The question is this. At which biaxial strain in the (100) plane does the density of In8AsN7 (Cm) reach 6.66 g/cm³, within 0.01 g/cm³? We answer it with calculations using PET-MAD-S 1.6 in UPET. Runs can only be made at -1, 0, +1 and +2 %.

We start at 0 %. The result is 6.74 g/cm³. Here the result is too high. Since stretching a crystal usually lowers its density, we can tell where to look rather than guess. The next run uses +2 %, and it yields 6.58 g/cm³. A linear estimate from the last two runs puts the target at about +1.0 %. The closest setting we can use is +1 %, and it gives 6.66 g/cm³. That value is near enough to the target, so we stop after three runs.